## Which pressure gives NaN3 (R-3m) the density I wanted

To find the pressure that brings the density of NaN3 (R-3m) to 2.05 g/cm³ (within 0.02 g/cm³), I ran a series of PBEsol calculations in VASP. I can only run the calculations at 0, 3, 6 and 9 GPa, so the answer has to come from one of those settings.

I started at 0 GPa and got 1.85 g/cm³.

So far the value is too low. We know that pressure raises the density, so the next setting I tried was 3 GPa. It gave 2.05 g/cm³.

This is close enough to 2.05 g/cm³, so no further runs were needed.